At which pressure does Si2N2O (Cmc2_1) reach a density of 3.37 g/cm³, within 0.03 g/cm³? I worked this out with PBEsol calculations in VASP. Keep in mind that the calculations can only be done at 0, 5, 10 and 20 GPa.

At 5 GPa, the first result was 2.90 g/cm³.

With the current value too low, and given that pressure raises the density, the sensible next step was 20 GPa. It produced 3.35 g/cm³.

With that, the target of 3.37 g/cm³ is met within the tolerance, and the search is done.